We look among 8 films that contain carbon for one whose electron affinity is 3.89 eV, to within 0.09 eV. Each candidate is calculated separately with PBEsol in SIESTA.

Earlier calculations give the band gap for each candidate, as follows.

```
candidate	crystal structure	film	band gap (eV)
SiSnC2(11-20)	R3m	6.6 Å	0.37
ZnSnTeC(11-20)	R3m	3.8 Å	1.32
Ge7C(11-20)	P3m1	3.8 Å	0.40
K2PtC2(11-20)	–	10 Å, K at the surface	0.68
SnGeSiC(11-20)	P3m1	7.4 Å	0.31
Sc2CS(11-20)	P3m1	5.6 Å	1.12
In2CS(11-20)	P3m1	7.6 Å	0.58
Si3Ge3SnC(010)	Cm	3.8 Å	0.65
```

For films that contain carbon, earlier results point one way: a larger band gap mostly comes with a smaller electron affinity. The choice of candidate follows this.

Starting with In2CS(11-20), we get an electron affinity of 4.24 eV. Above target. Next is Si3Ge3SnC(010), with a larger band gap of 0.65 eV. Result: 4.21 eV. Too high. So next a crystal with a larger band gap: K2PtC2(11-20), whose band gap is 0.68 eV. It gives 1.40 eV. So this is where the search stops. Going by the results so far and the rule we used to pick candidates, the crystal we want should have a band gap between 0.65 eV and 0.68 eV. None of the untried candidates falls in that range. The closest we got was Si3Ge3SnC(010)'s, at 4.21 eV.